The target is a mean nearest-neighbour distance of 2.4125 Å for W2Mo2SeS7 (Pm), with a tolerance of 0.0005 Å. The biaxial strain in the (001) plane is varied, and each setting is calculated with PBE+D3(BJ) in GPAW. Only the values -1.5, -1, -0.5 and 0 % can be sampled in the calculations.

A first run at -1 % yields 2.4060 Å. The value so far is too low. We know that stretching a crystal usually moves its atoms apart. The next run therefore used -0.5 %. It gave 2.4091 Å. A linear estimate from the last two runs puts the target near +0.05 %. The closest setting is 0 %. It gives 2.4122 Å. This meets the target of 2.4125 Å within the tolerance. The search ends.